Locating the biaxial strain in the (0001) plane at which Sn3N4 (P6_3/m) attains a target volume per atom

The aim is to find the biaxial strain in the (0001) plane that brings the volume per atom of Sn3N4 (P6_3/m) to 16.21 Å³ with a tolerance of 0.03 Å³. Calculations are carried out at the r2SCAN level in VASP. Runs are available exclusively at -3, -2, -1 and 0 %, and no intermediate settings were examined.

The search begins at 0 %, where the value is 16.69 Å³.

The result to date is too high. It is established that stretching a crystal usually gives it more volume, so the search continues with -1 %, for which a value of 16.45 Å³ is obtained.

A straight line through the last two runs reaches the target at approximately -2.0 %. The nearest available setting, -2 %, gives 16.22 Å³.

This value meets the target within the tolerance, and no further calculations are required.